At which share of Sb replaced by As does the volume per atom of AlGaInSb3 (Imm2) reach 24.6 Å³, within 0.3 Å³? We answer this with PBEsol calculations in VASP 6.6.1. The settings available for the runs are 0, 33.3, 66.7, 83.3 and 100 %, and no others.

At 0 %, the first result is 30.8 Å³.

The value from the first run, made at the extreme setting, is too high. With only one direction left, we take 33.3 % next. The result is 28.6 Å³.

Following a straight line through the two latest results, the target should lie near 94 %. The run at 100 %, the nearest setting, gives 24.5 Å³.

The result matches the target within the tolerance, so we stop here.